We wanted to find the biaxial strain in the (100) plane at which the band gap of Sr2ZrSnO6 (I4/m) came to 4.00 eV, within 0.01 eV, and answered this with PBEsol calculations in VASP. Calculations were limited to the settings -0.75, 0, +0.75 and +1.5 %.

We began at 0 % and obtained 4.09 eV. As the first value was too high and its trend unknown, a second run was made at +0.75 %, which gave 4.00 eV. This was within the tolerance of the target, and the search ended after two runs.